Selection of crystals of three elements by band gap

The question addressed here is which of 13 crystals of three elements has a band gap of 3.213 eV, within 0.200 eV. The band gap is calculated for one candidate at a time with HSE03 in VASP. The calculations rest on crystal structures obtained beforehand by relaxation with PBE.

The table below gives the mean atomic mass, known in advance, for every candidate.

```
candidate	mean atomic mass (u)
Ga2AsN (P3m1)	57
TiSi3O8 (C2)	22
Cd8TeSe7 (P3m1)	99
Si2N2O (Cmc2_1)	20
KInBr2 (P-3m1)	78
HfTaO4 (P2_1/c)	71
LaLuO3 (P3m1)	72
YScN2 (P4/mmm)	40
ZrSiO4 (C2)	31
Cd5Hg3Te8 (Cm)	137
La2AsN (P4/mmm)	92
Zn2TeS (P3m1)	73
HfGeO4 (Cmmm)	53
```

Among crystals of three elements, previous calculations indicate that a higher mean atomic mass generally accompanies a smaller band gap. The search is directed accordingly.

For Cd5Hg3Te8, the first candidate, the band gap is found to be 0.512 eV. The value lies below the target. The next candidate is therefore Cd8TeSe7, with a lower mean atomic mass of 99 u, and its calculation yields 1.193 eV. As the result is too low, LaLuO3 is chosen next, its mean atomic mass of 72 u being lower. It produces 5.447 eV. Joining the last two results by a straight line indicates a mean atomic mass of roughly 86 u for the target. The nearest remaining candidate is La2AsN (92 u), which gives 0.000 eV. According to a straight line through the two most recent results, the target corresponds to a mean atomic mass of about 80 u. The candidate closest to this value is KInBr2, with 78 u, and it produces 3.293 eV. Accordingly, this is the crystal sought, and no further candidates need to be examined.